Calculations with MACE-MPA-0 in MACE 0.3.16 were used to determine at which biaxial strain in the (0001) plane the in-plane stress of Ta2Fe4O9 (P-3c1) came to -1.60 GPa, within 0.30 GPa. Runs were possible at -1.5, -0.75, +0.75 and +1.5 % and at no intermediate or further settings.

A first run was made at +0.75 % and gave 1.73 GPa.

Because more stretching needs more tensile stress, and the value obtained so far was too high, the appropriate next setting was -0.75 %. It gave -1.76 GPa.

Since this fell within the tolerance, the search stopped after two runs.

Interpolation between the runs put the setting for exactly -1.60 GPa at about -0.681 %.